Which biaxial strain in the (0001) plane gives TeO3 (R-3c) a mean nearest-neighbour distance of 1.952 Å? A deviation of up to 0.001 Å is accepted. The mean nearest-neighbour distance is calculated with SevenNet-0 in SevenNet 0.13.0. Calculations can be done for -4.5, -3, -1.5 and 0 % and for no other setting.

The first setting tried is -4.5 %. It yields 1.944 Å. So far the result is too low. We know that stretching a crystal usually moves its atoms apart. That points to -3 %, which gives 1.947 Å.

A linear estimate from the last two points gives about -0.5 %. We run the closest available setting, 0 %, and get 1.952 Å. This is within the tolerance. The search ends.